Here we search for the biaxial strain in the (10-10) plane that brings the volume per atom of Si3N4 (P31c) to 10.47 Å³ within 0.01 Å³, using SevenNet-0 in SevenNet 0.13.0. We can only run the calculation at the following settings: -1.5, -1, -0.5 and 0 %.

The starting run at -1 % comes out at 10.53 Å³.

The value so far is too high. Since stretching a crystal usually gives it more volume, the next run uses -1.5 %, which gives 10.46 Å³.

With this, we are within the tolerance of the target, and no further runs are needed.

An interpolation between the runs puts exactly 10.47 Å³ at roughly -1.429 %.